**Setting the minimum direct gap of LiGa2AgS4 (I-42m) by biaxial strain in the (001) plane**

At which biaxial strain in the (001) plane does the minimum direct gap of LiGa2AgS4 (I-42m) reach 1.292 eV, within 0.010 eV? PBEsol calculations in GPAW 26.7.0 answer this. Only the settings -1.2, 0, +1.2 and +2.4 % can be computed.

Starting at 0 %, the value is 1.467 eV. Above the target, and with one run the way to go is unclear. The run at -1.2 % gives 1.548 eV. The linear estimate from the last two runs is about +2.6 %. The closest setting available is +2.4 %, which gives 1.286 eV. This is within the tolerance, so the search ends.